We seek the pressure at which SrF2 (fluorite) attains a lattice parameter a of 5.7458 Å, within 0.0200 Å, using PBE calculations in GPAW 26.7.0. Calculations are, however, available only at 0, 5, 10, 15 and 20 GPa, so the answer must be drawn from these settings alone.

A first calculation at 0 GPa produces 5.8623 Å. Because pressure usually shortens the lattice parameters, a value that is too high indicates which side of the range to explore. The next run, at 5 GPa, yields 5.7349 Å. This falls within the tolerance, and the search concludes after two runs. The runs, interpolated, suggest that 5.7458 Å itself corresponds to approximately 4.57 GPa.